Strain normal to the plane of LaTiO3 (cubic perovskite) as a function of biaxial strain in the (001) plane

We seek the biaxial strain in the (001) plane at which LaTiO3 (cubic perovskite) has a strain normal to the plane of 1.539 %, to within 0.100 %. The strain normal to the plane is calculated with PET-MAD-S 1.6 using UPET. Consider only -2.4, -1.2, +1.2 and +2.4 %, since runs at any other setting are not possible here.

The run at +2.4 % returns -1.417 %. With the value too low, the next setting is chosen on the side indicated by the fact that a crystal that is stretched in a plane usually gets thinner across it. This is +1.2 %, and the result is -0.750 %. Drawing a straight line through the last two results puts the target near -2.9 %. The closest setting available is -2.4 %. It gives 1.509 %. The result is within the tolerance of the target value, so no further run is needed. The search took three runs.